### Search among crystals of space group Fm-3m for a target formation energy

This page records a search among 8 crystals of space group Fm-3m for a formation energy of −2.6933 eV/atom, within 0.1000 eV/atom. Each candidate is calculated in turn with PBEsol in GPAW.

The mean atomic mass is already known for each candidate and is listed below.

```
candidate   mean atomic mass (u)
FeIr7                     175.17
Cs2IrCl6                   74.53
Ca2TiBiO6                  43.30
FeW3                      151.84
Rb2MnAgF6                  44.77
Cs2CdHgCl6                 79.15
V3Si                       45.23
Sc2TiAlO6                  26.08
```

The candidates were chosen with the help of a trend seen in earlier results for crystals of space group Fm-3m: where the mean atomic mass is higher, the formation energy is mostly higher as well. FeW3 is calculated first, and its formation energy comes out as 0.1604 eV/atom. Too high a value is found, so the search moves to a lower mean atomic mass. For Sc2TiAlO6, with 26.08 u, −2.8339 eV/atom is obtained. Following a straight line through the last two results, a mean atomic mass of about 31.99 u should fit. Ca2TiBiO6, with 43.30 u, is the nearest remaining and gives −2.2996 eV/atom. Search outcome: no match. According to the guiding rule and the values computed so far, the wanted crystal should have a mean atomic mass in the range 26.08 u to 43.30 u. No candidate left untested falls within this range. The closest value, −2.8339 eV/atom, was given by Sc2TiAlO6.